The lattice parameter a of NaCl (rock salt) as a function of share of Na replaced by Cs, and where it meets the target

The question is at which share of Na replaced by Cs the lattice parameter a of NaCl (rock salt) reaches 5.66 Å, to within 0.06 Å. We answer it by calculation with PBEsol in SIESTA. It is worth stating the constraint explicitly: the only settings available for runs are 0, 25, 50, 75 and 100 %.

Starting at 75 %, we find 6.73 Å. The result lies above the target, and one run alone does not tell us the direction. At 100 % we get 6.90 Å. We moved further from the target with that step. At 50 %, on the opposite side, the result is 6.51 Å. The last step went the right way but not far enough, so we go on to 25 %. This gives 6.19 Å. Since the change went the right way but not far enough, the next run is at 0 %. It gives 5.62 Å. This result is within the tolerance, so the search is finished.